Using SevenNet-0 in SevenNet 0.13.0, we will search for the biaxial strain in the (0001) plane at which the in-plane stress of HfRhGe (P-62m) comes to -3.17 GPa, allowing a deviation of 0.30 GPa. Before you choose, check which settings are available. The calculations exist only for -2, -1, +1 and +2 %.

As a first run, we take +2 %. This gives 2.56 GPa. So far the value is too high. Since more stretching needs more tensile stress, the next setting should lie on the side this points to, so we try +1 %. It gives 1.38 GPa. Using a straight line through the two latest results, the estimate is about -2.9 %. The closest setting we can use is -2 %, and it yields -2.96 GPa. Here the result matches the target of -3.17 GPa within the tolerance, and the search ends.